Among 9 crystals of space group F222 that contain germanium, the aim is to find one with a Debye temperature of 550 K, within 5 K, by calculating the Debye temperature with PET-OMat-S in UPET for one candidate after another. The table below summarises the mean nearest-neighbour distance of the candidates, known from earlier calculations.

\begin{tabular}{lr}
\hline
candidate & mean nearest-neighbour distance (Å) \\
\hline
NbMoSi2Ge2 & 2.5905 \\
HfSiGe & 2.6846 \\
TiWSi2Ge2 & 2.5712 \\
TiTaSi2Ge2 & 2.5946 \\
HfTiSi2Ge2 & 2.6379 \\
TiVGe4 & 2.6055 \\
VMoSi2Ge2 & 2.5397 \\
TiNbGe4 & 2.6538 \\
LaFePdGe2 & 2.6553 \\
\hline
\end{tabular}

For crystals of space group F222 that contain germanium, earlier results indicate that the Debye temperature is mostly lower where the mean nearest-neighbour distance is larger. The search uses this as a guide.

1. The first candidate is TiTaSi2Ge2, and its Debye temperature comes out as 478 K.
2. With the result below the target, VMoSi2Ge2 is chosen for its smaller mean nearest-neighbour distance of 2.5397 Å. It gives 548 K.

Since this is within the tolerance of the target value, this crystal is the one that was looked for, found after two runs.